## Finding the pressure at which Sc2PBr (P4/mmm) reaches a set density of states near the Fermi level

Sought is the pressure that brings the density of states near the Fermi level of Sc2PBr (P4/mmm) to 1.13 states/eV per atom, to within 0.01 states/eV per atom, as calculated with PBE in CP2K. At settings other than 0, 4, 8 and 12 GPa, no runs are possible.

Starting at 12 GPa, the result is 1.11 states/eV per atom. Result of the first run: too low, at an extreme setting. That leaves the settings on one side only. Next: 8 GPa, which gives 1.14 states/eV per atom. Since this lies within the tolerance of the target value, no further runs are needed.